Runs with Stillinger-Weber in LAMMPS were made to find the share of Se replaced by S at which CdSe (wurtzite) had a Young's modulus of 90 GPa, within 1 GPa. Only the settings 0, 16.7, 50, 83.3 and 100 % were available for the runs.

At 100 %, the first run gave 102 GPa. A value that was too high came from the first run, which had used the setting at the end of the range. The search therefore continued with 83.3 % on the only side left, and this run gave 98 GPa. The last two runs, joined by a straight line, pointed to about 50 %. At 50 %, the closest available setting, the result was 89 GPa. This value was accepted as within the tolerance, which ended the search.